The question here is which of 10 crystals that contain sulfur has a maximum zone-centre phonon frequency without LO shift of 320 cm⁻¹ to within 20 cm⁻¹. We calculate the maximum zone-centre phonon frequency without LO shift candidate by candidate with PET-OMat-S+D3(BJ), using UPET 0.3.1. The mean atomic mass is already known for every candidate and is listed below.

| candidate | structure | mean atomic mass (u) |
|---|---|---|
| Ga2Tl2Se3S | P3m1 | 102 |
| In4Te2SeS | P3m1 | 103 |
| Li2ZrSO6 | R3 | 23 |
| Cu4SiCS6 | C2 | 41 |
| In4SeC2S | I-4 | 74 |
| Al5AgS8 | F-43m | 36 |
| Bi2TeS2 | R-3m | 122 |
| Hg6TeS5 | C2 | 124 |
| Cd5HgSeS5 | Cm | 83 |
| LuVS4 | I4_1/amd | 59 |

Among crystals that contain sulfur, a higher mean atomic mass has mostly gone together with a lower maximum zone-centre phonon frequency without LO shift in earlier results. This trend guides which candidate we try next.

1. The first candidate is Ga2Tl2Se3S, with a maximum zone-centre phonon frequency without LO shift of 264 cm⁻¹.
2. The value lies below the target, so we move to In4SeC2S, whose lower mean atomic mass of 74 u should help. It gives 605 cm⁻¹.
3. Being above the target, this calls for a candidate with a higher mean atomic mass. Cd5HgSeS5, at 83 u, gives 290 cm⁻¹.

In short, the search comes up empty. Judging by the results so far and the rule we followed, the wanted crystal should have a mean atomic mass between 74 u and 83 u, but the candidates not yet computed all lie outside this range. The closest value we obtained was 290 cm⁻¹, for Cd5HgSeS5.